This section determines which pressure brings the mean nearest-neighbour distance of GeSn3O4 (Cm) to 2.078 Å within 0.001 Å, using rev-vdW-DF2 in VASP. Calculations are available only at 0, 1.5, 3 and 6 GPa.

Beginning at 0 GPa, the calculation returns 2.081 Å. It is known that pressure usually brings the atoms closer together. Given a result that is too high, the search continued with 1.5 GPa, which gave 2.078 Å. This meets the target 2.078 Å within the tolerance, and no further run is needed.